## On finding a specified band gap among crystals that contain aluminium

The target is a band gap of 1.224 eV, with a tolerance of 0.100 eV, and the candidates are 10 crystals that contain aluminium. Their band gap is calculated individually with MS2 in GPAW. The structures used here are those obtained earlier by relaxation with PBEsol. Known values of the mean atomic mass for the candidates are as follows.

```
candidate  structure  mean atomic mass (u)
Al8As5P3          Pm                  42.7
Al6WO12          R-3                  28.3
AlNiCu          P3m1                  49.7
AlIn3As4        P3m1                  83.9
ScAlGaN3        P3m1                  30.6
GaAl3As4        P3m1                  56.3
HfAl         WC type                 102.7
AlIn3Bi4        P3m1                 150.9
LiAlF4          Cmmm                  18.3
AlIn3Sb4        P3m1                 107.3
```

Within crystals that contain aluminium, those with a higher mean atomic mass have in earlier results mostly shown a smaller band gap. The next candidate is chosen with this in mind. The first candidate is AlIn3Sb4, whose band gap comes out as 0.390 eV. Being below the target, the result points to a crystal with a lower mean atomic mass. For AlIn3As4, with 83.9 u, the calculation gives 0.487 eV. The value lies below the target. Choosing a lower mean atomic mass, the next candidate is GaAl3As4 at 56.3 u, giving 1.560 eV. The three runs made did not yield the wanted crystal. Its mean atomic mass is expected to lie between 56.3 u and 83.9 u, an estimate based on the results so far and on the rule that directed the search. Every untried candidate lies outside this interval. The closest value obtained was 1.560 eV, for GaAl3As4.